The question is which of 8 crystals of space group P4mm has an effective electron mass within 0.020 mₑ of 0.389 mₑ. Calculations with WC in SIESTA 5.4.2 are made for one candidate after another.

The band gap of each candidate is known from earlier calculations. The following table lists these values.

| candidate | band gap (eV) |
|---|---|
| Mg2Ag2CS | 0.3 |
| Sr2H2BrCl | 3.9 |
| Na2Mg2CS | 0.6 |
| KNaHI | 3.6 |
| Li2Mg2CS | 1.0 |
| BaSrTi2O6 | 1.8 |
| TaNbP2O10 | 3.1 |
| KNbO3 | 1.4 |

Earlier results for crystals of space group P4mm show that those with a larger band gap mostly have a larger effective electron mass. This guides the choice of candidates. The search starts with Sr2H2BrCl, which gives 0.547 mₑ. The result is above the target. The next candidate, KNaHI, has a smaller band gap of 3.6 eV and gives 0.377 mₑ. This value is within the tolerance. The search thus ends after two runs with this crystal.